We seek the strain along [111] under uniaxial stress at which CaO (rock salt) has a maximum zone-centre phonon frequency without LO shift of 283.67 cm⁻¹, within 0.60 cm⁻¹. The answer comes from PBEsol calculations in VASP. The available settings are -1.6, -0.8, 0, +0.8 and +1.6 %. No others can be used.

First, a run at 0 %. It gives 276.68 cm⁻¹. The value is too low. A single run gives no direction, so we try +0.8 %. The result is 273.78 cm⁻¹. The last two runs suggest, on a straight line, about −1.93 %. So the next run is at −1.6 %, the nearest setting. It gives 283.29 cm⁻¹. The search ends here. The setting −1.6 % gives 283.29 cm⁻¹, which meets the target.

The following table gives every run, in the order of calculation.

| strain (%) | max. phonon at Γ, no LO shift (cm⁻¹) |
|---|---|
| 0 | 276.68 |
| 0.8 | 273.78 |
| −1.6 | 283.29 |